## Finding the strain along [0001] under uniaxial stress that gives V3Sb2Se3 (P-62m) a wanted volume per atom

Question: what strain along [0001] under uniaxial stress gives V3Sb2Se3 (P-62m) a volume per atom of 19.584 Å³, within 0.020 Å³? Runs at several settings with PBEsol in VASP 6.6.1 answer it. The calculations are limited to -1.2, 0, +1.2 and +2.4 %, and no other settings are possible.

A first calculation at 0 % gives 19.455 Å³. The value so far is too low. Since stretching a crystal usually gives it more volume, the next setting should lie on the side that corrects this, so the next run uses +2.4 %. It gives 19.720 Å³. Drawing a straight line through the last two points puts the target near +1.2 %. We run at +1.2 %, the closest setting, and get 19.586 Å³. The result falls within the tolerance. No further runs are needed.